Among 9 crystals of space group P-6m2, one with a maximum zone-centre phonon frequency without LO shift of 183.30 cm⁻¹, within 20.00 cm⁻¹, is wanted. Calculations with SevenNet-l3i5 in SevenNet treat one candidate at a time. For each candidate, the mean nearest-neighbour distance is already known from previous calculations. The table below shows these values.

| candidate | mean nearest-neighbour distance (Å) |
|---|---|
| Pd4GePb | 2.6767 |
| Hg3AsP | 2.6280 |
| SrTiN2 | 2.2704 |
| Al2CuAgO4 | 1.9314 |
| Al2CuAuO4 | 1.9379 |
| MgCo4Ge | 2.3937 |
| Fe5Pd | 2.4545 |
| Al2Co3Ru3 | 2.5934 |
| Ta2V3C5 | 2.1508 |

Among crystals of space group P-6m2, a larger mean nearest-neighbour distance has in earlier results mostly gone together with a lower maximum zone-centre phonon frequency without LO shift. The search draws on this tendency.

The search starts with SrTiN2. The result is 608.53 cm⁻¹.

This is too high, so a crystal with a larger mean nearest-neighbour distance comes next. It is Pd4GePb, with a mean nearest-neighbour distance of 2.6767 Å, and it gives 191.97 cm⁻¹.

The result falls within the tolerance around the target. This crystal is therefore the one looked for, found after two runs.